K3MoF6 (Fm-3m): finding the pressure that gives a chosen maximum atomic spin moment

I looked for the pressure at which K3MoF6 (Fm-3m) has a maximum atomic spin moment of 2.32 μB, allowing 0.01 μB either way, and used LDA in SIESTA for every run. I took the crystal structures as relaxed with PBEsol and did not relax them again. The available settings are 0, 5, 10 and 15 GPa. No runs are possible between or beyond these values.

I started at 5 GPa, which gave 2.29 μB. The value is too low, and one run alone does not show the direction. A second run at 0 GPa gave 2.36 μB. This search ended without a match. 0 GPa and 5 GPa are next to each other among the available settings, and their results enclose 2.32 μB, yet both fall outside the tolerance. I record 5 GPa as the closest, with 2.29 μB. Interpolating linearly between them puts the target at about 2.9 GPa.